Using PBEsol in Quantum ESPRESSO, we calculate the formation energy of 11 crystals of space group Pmm2, one at a time, until we find one at −1.6029 eV/atom within 0.1000 eV/atom.

Earlier calculations provide the mean nearest-neighbour distance of every candidate, as listed here.

\begin{tabular}{lr}
\hline
candidate & mean nearest-neighbour distance (Å) \\
\hline
NbW3C2N2 & 2.1794 \\
KCuAgI3 & 2.8299 \\
Pd8SiGe3 & 2.5047 \\
CaZnSO & 2.2542 \\
Pb2SeS & 2.9477 \\
Sr2TiSnO6 & 2.0884 \\
TaWN2 & 2.1924 \\
ZrHfTi2O8 & 1.9786 \\
KLiAgI3 & 2.9080 \\
Ga6Sb5P & 2.5470 \\
In4SbAs2P & 2.6374 \\
\hline
\end{tabular}

For crystals of space group Pmm2, earlier results point to a simple trend: the mean nearest-neighbour distance and the formation energy tend to rise together, so a larger mean nearest-neighbour distance mostly means a higher formation energy. That trend guides our choice. The first candidate is ZrHfTi2O8, and its formation energy comes out at −3.2479 eV/atom. The value lies below the target, so we turn to Ga6Sb5P, whose mean nearest-neighbour distance of 2.5470 Å is larger. It comes out at −0.1402 eV/atom. A linear estimate from the last two results suggests a mean nearest-neighbour distance of roughly 2.2795 Å. CaZnSO, with 2.2542 Å, is the nearest candidate left, and its result is −1.5666 eV/atom. So this crystal is the one we were searching for, and we can stop here.